For ZnGaTlO4 (R3m), the pressure is sought at which the lattice parameter c comes to 25.7733 Å (within 0.0100 Å). The runs use PBEsol in VASP. The accessible settings are limited to 0, 1.5, 3 and 4.5 GPa.

Starting at 0 GPa, the result is 25.9762 Å. The result so far is too high. As pressure usually shortens the lattice parameters, the search moves to 3 GPa, which yields 25.8346 Å. A linear estimate from the last two runs gives about 4.3 GPa. The next run uses the nearest setting, 4.5 GPa, and gives 25.7679 Å. This lies within the tolerance of the target, so no further run is needed. Total: three runs.

The table lists every run, in order of execution.

```json
[
  {"pressure (GPa)": 0, "c (Å)": 25.9762},
  {"pressure (GPa)": 3, "c (Å)": 25.8346},
  {"pressure (GPa)": 4.5, "c (Å)": 25.7679}
]
```